### Screening crystals of space group Imm2 that contain selenium for a target density

Which of 11 crystals of space group Imm2 that contain selenium has a density of 7.88 g/cm³, within 0.10 g/cm³? The density is calculated with PBE+D3(BJ) in VASP 6.6.1, one candidate at a time. Each candidate is listed below with its mean atomic mass, which is already known.

| candidate | mean atomic mass (u) |
|---|---|
| Mo3SnSe8 | 87 |
| WMoTe2Se2 | 115 |
| Ta2NbMoSe8 | 99 |
| ZrNb2WSe8 | 91 |
| TiSeS | 53 |
| TaMo3Se8 | 92 |
| SnSeS | 77 |
| TaWTeSe3 | 122 |
| ReWTeSe3 | 122 |
| NbReMo2Se8 | 92 |
| NbW3Se8 | 106 |

Earlier results for crystals of space group Imm2 that contain selenium show that a higher mean atomic mass mostly comes with a higher density. This trend guides the choice of candidates.

First, Mo3SnSe8 is calculated. Its density is 6.78 g/cm³.

The value lies below the target, so NbW3Se8, whose mean atomic mass is higher at 106 u, is calculated next. It gives 8.78 g/cm³.

The linear estimate from the last two results is a mean atomic mass of about 97 u. Ta2NbMoSe8, with 99 u, is the nearest remaining candidate. Its result is 7.83 g/cm³.

This lies inside the tolerance, which identifies this crystal as the one sought.